The question is this. At which biaxial strain in the (0001) plane does the volume per atom of LaAgO2 (P-6m2) reach 17.88 Å³, within 0.07 Å³? We answer it with calculations using PBE in Quantum ESPRESSO. Runs can only be made at -4.5, -3, -1.5 and 0 %.

A first calculation at 0 % gives 18.39 Å³. Here the result is too high. Since stretching a crystal usually gives it more volume, we can tell where to look rather than guess. The next run uses −3 %, and it yields 17.68 Å³. Following the straight line through the last two runs leads to about −2.2 %. So the next run is at −1.5 %, which yields 18.03 Å³. We have now tried −3 % and −1.5 %, which sit next to each other among the settings. Their results lie on either side of 17.88 Å³, but neither is close enough. The best we can report is −1.5 %, with 18.03 Å³. A straight line between the two points meets the target at roughly −2.1 %.